Among 12 crystals that contain silicon, we seek a volume per atom of 17.3 Å³, within 0.4 Å³. Each trial is one PBEsol calculation in GPAW. The mean atomic mass of each candidate is already known:

```
candidate    structure  mean atomic mass (u)
BaCaCu2Si2        Pmm2                  60.1
HfTiSiN            R3m                  67.1
Na8TiSiO8           P1                  21.5
Ni2SiGe         Pmc2_1                  54.5
CoIrSi4           R-3m                  60.6
Si2CN4            Aea2                  17.7
Nb2NiIrSi2        R-3m                  82.1
SiGeSn2Te8        Pmmm                 113.2
BaLaSi4           P2/m                  64.8
Si4Ge3Sn2C3       P3m1                  50.3
ZrHf3Si4Ge4       C222                  85.8
ZnSiAs2          I-42d                  60.8
```

Use the trend found earlier for crystals that contain silicon: a higher mean atomic mass mostly means a larger volume per atom. Candidate 1 is BaLaSi4, which gives 22.7 Å³. This is too high, so a crystal with a lower mean atomic mass comes next: Si4Ge3Sn2C3, with a mean atomic mass of 50.3 u. It gives 17.4 Å³. Its value matches 17.3 Å³ within the tolerance, so this is the crystal looked for.